At which biaxial strain in the (010) plane does WAs2 (C2/m) have a maximum zone-centre phonon frequency without LO shift of 263.0 cm⁻¹, within 2.0 cm⁻¹? We answer this question with r2SCAN calculations in the unnamed plane-wave code. Our runs are limited to the settings -1.2, 0, +1.2 and +2.4 %.

We start at -1.2 % and obtain 304.6 cm⁻¹. I start at one end of the range, and the result is too high. This leaves settings on one side only. With 0 %, the value becomes 291.6 cm⁻¹. The last two runs suggest, by a straight line, that the target lies at about +2.6 %. We therefore run at +2.4 %, the closest available choice, and get 261.8 cm⁻¹. The result falls within the tolerance, so no further run is needed.